# On the choice of pressure that gives BaCaZrHfO6 (Pmmm) a desired lattice parameter b

The question here is at which pressure the lattice parameter b of BaCaZrHfO6 (Pmmm) reaches 5.74 Å, within 0.01 Å, and calculations with PBEsol in VASP are used to answer it. The calculations, however, can be carried out only at the settings 0, 3, 6 and 9 GPa, and the answer must therefore be sought among these values.

A first calculation at 0 GPa yields 5.84 Å. It is known that pressure usually shortens the lattice parameters. With the current value too high, this fixes the side on which the search must continue, and the run with 3 GPa returned 5.80 Å. Moving on in the same direction, as the last step did not go far enough, we reach 6 GPa, where the calculation gives 5.77 Å. A straight line through the last two runs reaches the target at about 9.0 GPa. The nearest available setting is 9 GPa, which gives 5.74 Å. The value is within the tolerance, so the search stops at this point.